The task is to find the biaxial strain in the (001) plane at which the volume per atom of NiB (Cmcm) reaches 8.09 Å³, within 0.01 Å³. This is determined by calculations with rev-vdW-DF2 in VASP 6.6.1. Permitted settings for the runs: 0, +1, +2 and +3 %.

A first calculation at 0 % yields 8.00 Å³. The last value is too low. Because stretching a crystal usually gives it more volume, the search moves to +1 %. The result there is 8.09 Å³. This meets the target of 8.09 Å³ within the tolerance, and the search stops here.